The question here is which biaxial strain in the (10-10) plane brings the density of ZnS (P6_3mc) to 4.22 g/cm³, within 0.01 g/cm³. We answer it with PBEsol calculations in VASP 6.6.1. The choice is limited to the settings that can actually be calculated, namely -1.6, -0.8, 0, +0.8 and +1.6 %.

To begin with, a run at −1.6 % gives 4.29 g/cm³. With the current value too high, we can use a simple physical fact. Stretching a crystal usually lowers its density. Following this, the search moves to −0.8 % and obtains 4.25 g/cm³.

A linear estimate from the last two runs points to about −0.20 %. The nearest setting we can use is 0 %, and it gives 4.20 g/cm³. Neither −0.8 % nor 0 % works. These neighbouring settings give results on either side of the target of 4.22 g/cm³, but both fall outside the tolerance. The best we can do is 0 %, which gives 4.20 g/cm³, while a straight line between the two results crosses the target at about −0.32 %.